Calculations with PBE+D3(BJ) in VASP are used to find the share of Ni replaced by In at which the maximum gap near the Fermi level of NiBr2 (R-3m) comes to 0.781 eV, to within 0.006 eV. Calculations are available only at 0, 8.33, 14.29 and 25 %.

Starting at 0 %, the calculation gives 0.588 eV. A value that is too low at the very edge of the range leaves only one direction open. Accordingly, 8.33 % is tried next, with a result of 0.676 eV.

A linear estimate from the last two runs places the target at about 18.3 %. The run is made at 14.29 %, the nearest available setting, and gives 0.768 eV. The last step moved the value in the right direction but not far enough. The next run is at 25 %, further along, and gives 0.783 eV. This lies within the tolerance, and no further runs are required.